# A screen of crystals that contain arsenic by minimum direct gap

This page records a search among 11 crystals that contain arsenic for a minimum direct gap of 0.35 eV (tolerance 0.06 eV). Each candidate was calculated individually with HSE06 as implemented in the unnamed code. All calculations start from structures relaxed with PBE. The known mean atomic masses of the candidates are as follows.

```
candidate,structure,mean atomic mass (u)
In2AsP,P-4m2,83.9
GaAs,wurtzite,72.3
Ga2SbAs,P-4m2,84.0
GaIn4As2P3,I-4m2,77.2
Ga2AsP,P-4m2,61.3
Ga4SbAsP2,R3m,67.2
Al2AsP,P-4m2,40.0
GaAlAs2,P-4m2,61.6
YCd4AsO4,P4/mmm,67.7
Al4SbAsP2,R3m,45.8
CaLiAs,P-62m,40.6
```

The selection is guided by earlier results for crystals that contain arsenic: in these, a higher mean atomic mass mostly goes with a smaller minimum direct gap.

1. Starting with GaAlAs2, the result is 1.70 eV.
2. To lower the result, a candidate with a higher mean atomic mass is needed. Ga2SbAs, at 84.0 u, gives 0.39 eV.

This is the crystal that was looked for, and the search concludes after two runs.